The aim is to find the biaxial strain in the (001) plane at which the mean nearest-neighbour distance of Li2TiF6 (P4_2/mnm) reaches 1.892 Å, within 0.002 Å. This is determined with PET-MAD-S 1.6 calculations in UPET. Runs are available at -4.5, -3, -1.5 and 0 % and at no intermediate or further settings.

At 0 %, the first calculation gives 1.900 Å.

So far the result is too high. From physics, stretching a crystal usually moves its atoms apart. Accordingly, -1.5 % was run next, and it gave 1.891 Å.

The result is within the tolerance, which ends the search. In total, two runs were needed.

An interpolation between the runs gives about -1.33 % for exactly 1.892 Å.